## Finding the pressure that gives TiNiGe (Pnma) a chosen volume per atom

This section determines the pressure that brings the volume per atom of TiNiGe (Pnma) to 13.05 Å³ within 0.03 Å³. The calculations use PBEsol in Quantum ESPRESSO 7.5. The calculations cover only the settings 0, 3, 6 and 9 GPa.

We begin at 0 GPa and obtain 13.48 Å³. So far the value is too high. Given that pressure lowers the volume per atom, the search turns to 3 GPa, where the calculation yields 13.26 Å³. Drawing a straight line through the last two results, we expect the target at about 5.9 GPa. The nearest setting we can use is 6 GPa, which yields 13.06 Å³. This meets the target 13.05 Å³ within the tolerance and ends the search after three runs.